For ZrTi3N4 (C2/m), we want to find the share of Ti replaced by Hf at which the density of states near the Fermi level comes to 0.371 states/eV per atom, within 0.005 states/eV per atom. We answer this with calculations using r2SCAN in VASP. These calculations did not relax the structures themselves. The structures had already been relaxed with PBEsol. It helps to know from the start that runs are possible only at 0, 33.3, 66.7 and 100 % and at no setting in between.

The search starts at 66.7 %, where the result is 0.350 states/eV per atom. We are too low so far. A single run does not show which way to go, so a second run at 0 % is needed. It gives 0.395 states/eV per atom. A straight line through the last two runs reaches the target at about 36 %. The nearest setting available is 33.3 %, and it gives 0.374 states/eV per atom. This is close enough to the target of 0.371 states/eV per atom, so the search ends after three runs.